The aim was to find the pressure at which the band gap of LaAgO2 (P6_3/mmc) reached 2.76 eV, within 0.01 eV. Calculations with LDA in CP2K were used. Runs were possible only at 0, 5, 10 and 20 GPa.

Run 1 was made at 0 GPa and gave 2.92 eV. An initial value above the target, obtained at the limit of the range, left settings on only one side to try. Next was 5 GPa: 2.89 eV. The direction was right, the step too small. The next run, at 10 GPa, gave 2.84 eV. From a straight line through the last two points, the target lay at about 18.0 GPa. A run at the nearest available setting, 20 GPa, returned 2.76 eV. This was within the tolerance, and the search for 2.76 eV ended after four runs.